### Tuning the mean nearest-neighbour distance of PtS (P4_2/mmc) by biaxial strain in the (001) plane

At which biaxial strain in the (001) plane does PtS (P4_2/mmc) reach a mean nearest-neighbour distance of 2.3003 Å, within 0.0006 Å? We answer this with PBEsol calculations in Quantum ESPRESSO 7.5. Runs can only be done at -3, -2, -1 and 0 %.

First, at 0 %: 2.3044 Å. Next comes -1 %, chosen because stretching a crystal usually moves its atoms apart and the value so far is too high. This run gives 2.3001 Å. Since this falls within the tolerance, no further run is needed.